Question: at which share of Zr replaced by Hf does the lattice parameter a of ZrC (rock salt) reach 4.6789 Å, within 0.0020 Å? Answered by calculations with PBE in GPAW. Available settings for the runs: 0, 25, 50, 75 and 100 %. No other values can be run.

First run at 25 %: 4.6900 Å. Too high. One run does not show which way to go, so a second run at 0 %: 4.7009 Å. Straight-line estimate: 50 %. Next run at the nearest available setting, 50 %. Result 4.6794 Å. The target was 4.6789 Å, and this result is within tolerance. Done.